Search among crystals that contain selenium for a given maximum zone-centre phonon frequency without LO shift

We search 11 crystals that contain selenium for a maximum zone-centre phonon frequency without LO shift of 1484.5 cm⁻¹, within 7.0 cm⁻¹. One candidate is calculated at a time, with PBEsol in GPAW 26.7.0. Earlier calculations give the volume per atom of every candidate. The values are listed below.

| candidate | structure | volume per atom (Å³) |
|---|---|---|
| Na2CdSe2 | Ibam | 25.7 |
| SnPb3Te3Se | P4/mmm | 31.4 |
| ZrHfSe4 | I-4m2 | 25.3 |
| Na2Li2SeS | R3m | 20.8 |
| BaSeS | Cc | 30.4 |
| MgCdSeS | P3m1 | 25.3 |
| SiH2Se | P4/mmm | 13.5 |
| Sn3SeS2 | P-3m1 | 24.4 |
| ZnHg2Se3 | I-4m2 | 26.6 |
| MnHgTeSe | P3m1 | 29.1 |
| GeSn2Te2Se | P3m1 | 27.7 |

Among crystals that contain selenium, a larger volume per atom mostly goes with a lower maximum zone-centre phonon frequency without LO shift. Earlier results show this, and the search uses it.

The search begins with ZrHfSe4, which gives 205.6 cm⁻¹.

The result is below the target. Next is SiH2Se, whose volume per atom is smaller, at 13.5 Å³. It gives 1487.5 cm⁻¹.

This is the crystal the search looked for.